Sought is the share of Sc replaced by Sb at which Sc2GeTe2Se2 (I-4m2) has a mean nearest-neighbour distance of 2.93 Å, within 0.01 Å. Calculations with PBE in VASP are used. Calculations can be carried out only at 0, 25, 50, 75 and 100 %.

The first run, at 0 %, gives 2.81 Å. With the end of the range already tried and found too low, the remaining settings all lay on one side. Of these, 25 % was chosen next. It gave 2.82 Å. Since the target has not yet been reached in this direction, 75 % is taken next, with the result 2.87 Å. The last step went the right way but not far enough, so 100 % is tried next. It gives 2.93 Å. The target is met at 100 % with 2.93 Å. In all, four runs were made.